For Si3N4 (I-43d), the share of N replaced by C is varied until the lattice parameter a comes to 6.5038 Å within 0.0030 Å. Method: PBE, program: Quantum ESPRESSO. The available settings are limited to 0, 3.12, 6.25 and 12.5 %.

The search begins at 0 %, which gives 6.4916 Å. 6.25 % was chosen next, because the first run, made at one end of the range, had given a value that was too low and left settings on only one side. It gave 6.5180 Å. The last two runs, joined by a straight line, put the target near 2.9 %. At 3.12 %, the nearest available setting, 6.5044 Å is obtained. The value is within the tolerance, and the search was stopped here, after three runs.